To find out which biaxial strain in the (001) plane brought the density of ZrHfO4 (P-4m2) to 8.34 g/cm³ (within 0.01 g/cm³), I did a series of calculations in UPET 0.3.1 with PET-MAD-S 1.6. I was limited to runs at -2.25, -1.5, -0.75 and 0 %, so no intermediate settings were tried.

My first run was at 0 %. It gave 8.24 g/cm³.

With the result too low, I used the fact that stretching a crystal usually lowers its density to pick the side of the next step. -0.75 % gave 8.34 g/cm³. Since that was close enough to 8.34 g/cm³, no further runs were needed.